Ta3W2 (Fmmm): choosing the strain along [100] under uniaxial stress to reach a target density

We want to find the strain along [100] under uniaxial stress at which Ta3W2 (Fmmm) has a density of 17.863 g/cm³, give or take 0.007 g/cm³. The runs use r2SCAN in the unnamed code. Keep in mind that calculations can be run only at -3, -2, -1 and 0 %, so the answer has to be one of these settings.

We start at 0 % and obtain 17.717 g/cm³. The result so far is too low, and stretching a crystal usually lowers its density. On that basis the search continues with −1 %, which returns 17.770 g/cm³. Following a straight line through the last two runs leads to roughly −2.8 %. The closest available setting, −3 %, yields 17.865 g/cm³. The result lies within the tolerance, which completes the search after three runs.